**Data on Al2O3 (C2/m): strain along [001] under uniaxial stress and the resulting band gap**

Runs with LDA in CP2K are used to find the strain along [001] under uniaxial stress at which Al2O3 (C2/m) has a band gap of 4.60 eV, to within 0.01 eV. The structures used had previously been relaxed with PBEsol. Calculations are available only at the following settings: -2.4, -1.2, 0, +1.2 and +2.4 %.

The first setting tried is 0 %, and the value there is 4.48 eV.

That falls short of the target, but one point alone does not indicate which way to go. A second run at −1.2 % gives 4.54 eV.

A linear estimate based on the last two runs gives about −2.4 %. Taking the nearest available setting, −2.4 %, the result is 4.60 eV.

This is within the tolerance, and the search ends after three runs.